To find the strain along [111] under uniaxial stress at which CdAg (CsCl type) had a volume per atom of 18.791 Å³, within 0.020 Å³, a series of r2SCAN calculations was run in the unnamed code. Only the settings -2.4, -1.2, 0, +1.2 and +2.4 % were available for the runs.

A first run was made at 0 % and gave 18.697 Å³. The value so far was too low. Since stretching a crystal usually gives it more volume, the next run used +2.4 %, which gave 18.859 Å³. A straight line through the last two runs reached the target at about +1.4 %. The nearest available setting was +1.2 %, which gave 18.780 Å³. Since this fell within the tolerance, the search stopped after three runs.